At what share of Bi replaced by Sb does the formation energy of LiInBi8Te14 (P2/m) reach -0.2384 eV/atom, to within 0.0030 eV/atom? We answer this with calculations using LDA in SIESTA. Only the settings 0, 12.5, 50 and 87.5 % are open to calculation, and no values in between can be tried.

We begin at 12.5 % and obtain -0.2705 eV/atom. Too low, then. One point says nothing about direction, so we add a run at 0 % and obtain -0.2799 eV/atom. Drawing a straight line through the last two results, we expect the target at roughly 55 %. We run at 50 %, the closest available setting, and obtain -0.2364 eV/atom. This result lies within the tolerance, which completes the search.